Finding the biaxial strain in the (001) plane that gives Zr2HfNbO8 (P-4m2) the wanted in-plane stress

The question here is at which biaxial strain in the (001) plane the in-plane stress of Zr2HfNbO8 (P-4m2) reaches 7.443 GPa, within 0.800 GPa. I answer it with calculations using PBE in VASP. The calculations can be set up at -1.5, -0.75, +0.75 and +1.5 %, and at no other settings.

The run at +0.75 % comes out at 4.021 GPa.

So far the result is too low. It is known that more stretching needs more tensile stress. That points to +1.5 % as the next setting, and it gives 7.862 GPa. This lies within the tolerance of the target, so the search ends here.